# Looking through films with (11-20) faces for a target value of maximum atomic spin moment

Goal: among 12 films with (11-20) faces, find one with a maximum atomic spin moment of 3.3 μB (tolerance 0.1 μB). Each candidate is calculated separately in SIESTA 5.4.2 at the PBE level. The table below gives the density of states near the Fermi level of the candidates as found in earlier calculations.

| candidate | crystal structure | film | DOS within 0.2 eV of the Fermi level (states/eV per atom) |
|---|---|---|---|
| FeCo(11-20) | WC type | 7.5 Å | 0.93 |
| NiPt(11-20) | R-3m | 6.8 Å | 1.65 |
| TaFeN2(11-20) | P-6m2 | 8.8 Å | 0.48 |
| FeNi(11-20) | WC type | 4.9 Å | 0.97 |
| CoCu(11-20) | WC type | 7.5 Å | 1.10 |
| Co2Ir(11-20) | CdI2 type | 6.6 Å | 1.35 |
| CoNiCu(11-20) | P3m1 | 5.0 Å | 1.15 |
| CoNiPd(11-20) | P3m1 | 5.3 Å | 1.24 |
| NiCu(11-20) | R-3m | 7.5 Å | 1.02 |
| TiIn(11-20) | WC type | 7.7 Å | 1.17 |
| CrNiTe2(11-20) | – | 8 Å, Te at the surface | 0.75 |
| FeCoNi(11-20) | P3m1 | 10.0 Å | 0.92 |

Choice of candidate uses a trend from earlier results: among films with (11-20) faces, those with a higher density of states near the Fermi level mostly have a smaller maximum atomic spin moment.

The first calculation, for Co2Ir(11-20), gives 1.9 μB. The result lies below the target. The next candidate therefore has a lower density of states near the Fermi level: FeCoNi(11-20), at 0.92 states/eV per atom, which gives 2.9 μB. Drawing a straight line through the two latest points gives a density of states near the Fermi level of roughly 0.75 states/eV per atom. CrNiTe2(11-20), with 0.75 states/eV per atom, is nearest and yields 3.3 μB. This is the crystal that was looked for, so the search stops here.